Finding the pressure that gives W (bcc) the right product of resistivity and mean free path

Calculations with PBE in VASP are used to track down the pressure at which the product of resistivity and mean free path of W (bcc) comes to 7.6 ×10⁻¹⁶ Ω m², allowing a margin of 0.1 ×10⁻¹⁶ Ω m². Because runs can only be performed at 0, 5, 10 and 20 GPa, the question comes down to choosing among these settings.

To begin with, a run at 0 GPa gives 8.5 ×10⁻¹⁶ Ω m². The search began at the edge of the range, where the result turned out too high. That narrowed the options to settings on one side only, and the following run, with 5 GPa, gives 8.3 ×10⁻¹⁶ Ω m². On a linear estimate, the target lies at about 22.5 GPa. The nearest setting that can be used is 20 GPa, and it gives 7.6 ×10⁻¹⁶ Ω m². That is within the tolerance, so the search ends there, after three runs.

Gathered in one place, the runs look like this, listed from first to last.

| pressure (GPa) | resistivity × mean free path (×10⁻¹⁶ Ω m²) |
|---|---|
| 0 | 8.5 |
| 5 | 8.3 |
| 20 | 7.6 |